## A prescribed volume per atom for NiSi2 (fluorite) and the strain along [001] under uniaxial stress required to reach it

The aim is to find the strain along [001] under uniaxial stress that brings the volume per atom of NiSi2 (fluorite) to 13.051 Å³, within 0.010 Å³. This is done by a sequence of calculations with PET-MAD-S 1.6 in UPET 0.3.1. The settings open to calculation are restricted to -1.5, 0, +1.5 and +3 %.

The first run, at 0 %, gives 12.900 Å³. The value obtained so far is too low. Since stretching a crystal usually gives it more volume, the next run is made at +3 %, which gives 13.045 Å³. The deviation from the target of 13.051 Å³ is within the tolerance, so the search stops here, after two runs in all.